The task was to find, by calculation with PBE in CP2K, the biaxial strain in the (001) plane at which BAs (zinc blende) has a band gap of 1.087 eV within 0.020 eV. I should say that runs are possible at 0, +0.75, +1.5 and +2.25 % and at nothing in between.

The first run was at +1.5 %, with a result of 0.940 eV.

That is too low, and from one run alone it isn't clear which way to go, so the second run was at +0.75 %. It gave 1.084 eV.

That meets the target within the tolerance, so there was no need to go further. In all, the search used two runs.